For GaAs (wurtzite), the strain along [1-100] under uniaxial stress is varied until the volume per atom comes within 0.010 Å³ of 23.646 Å³, with each setting calculated in SevenNet at the SevenNet-0 level. Calculations can be performed only at -2.4, -1.6, -0.8 and 0 %.

At 0 %, a value of 23.806 Å³ is obtained in the first run. The value obtained so far is too high. Since stretching a crystal usually gives it more volume, the next run is made with -0.8 %, which gives 23.727 Å³.

From a linear estimate based on the last two results, the target is expected near -1.62 %. The closest setting that can be used is -1.6 %, where 23.644 Å³ is obtained. With this result inside the tolerance, the search is complete after three runs.

The runs described in this section are collected below in the sequence in which they were made.

| strain (%) | volume per atom (Å³) |
|---|---|
| 0 | 23.806 |
| -0.8 | 23.727 |
| -1.6 | 23.644 |